The question is which biaxial strain in the (0001) plane gives SiC (wurtzite) a band gap of 2.219 eV, allowing a deviation of 0.003 eV. I answer it with SIESTA, at the LDA level. Only the settings -1.5, -0.75, 0, +0.75 and +1.5 % are open to calculation.

At -1.5 % the result is 1.936 eV. I began at an extreme setting, and the value came out too low. That leaves the settings on a single side, and of these I take 0 % next. The result is 2.140 eV. From the last two runs, a straight line points to about +0.58 %. At +0.75 %, the nearest available setting, the result is 2.220 eV. This result lies close enough to 2.219 eV, and the search ends after three runs.